# Locating the strain along [010] under uniaxial stress at which Si2GeSnO8 (Pmmm) attains a given volume per atom

We sought the strain along [010] under uniaxial stress at which the volume per atom of Si2GeSnO8 (Pmmm) reaches 9.47 Å³ to within 0.01 Å³, using AM05 calculations in VASP 6.6.1. Runs are available at 0, +0.5, +1 and +1.5 % and at no other settings.

The first calculation, at 0 %, gave 9.37 Å³. The value obtained so far was too low. Since stretching a crystal usually gives it more volume, the next run used +0.5 %, which gave 9.41 Å³. The last step moved in the right direction but not far enough, so the next calculation was made further on, at +1 %. It gave 9.44 Å³. A linear estimate based on the last two runs places the target near +1.50 %. We therefore calculated at +1.5 %, the closest available setting, and obtained 9.47 Å³. With this value inside the tolerance, the search was concluded.

All of the runs discussed so far are collected in the following table, in the sequence in which they were performed.

| strain (%) | volume per atom (Å³) |
|---|---|
| 0 | 9.37 |
| 0.5 | 9.41 |
| 1 | 9.44 |
| 1.5 | 9.47 |